Which share of In replaced by Al gives In4BP5 (Cm) a formation energy of -0.570 eV/atom, within 0.020 eV/atom? Runs with r2SCAN in VASP 6.6.1 are used to find it. Runs are available only at 0, 25, 50, 75 and 100 %.

At 25 %, the first run gives -0.295 eV/atom. This lies above the target. A single run cannot show the trend, so the next run is at 50 %. The result is -0.382 eV/atom. The last change helped, but not enough. The next setting is 75 %. There the value is -0.472 eV/atom. The step went the right way. It did not reach the target, so 100 % is next. It gives -0.567 eV/atom. No further runs are needed. The tolerance is met.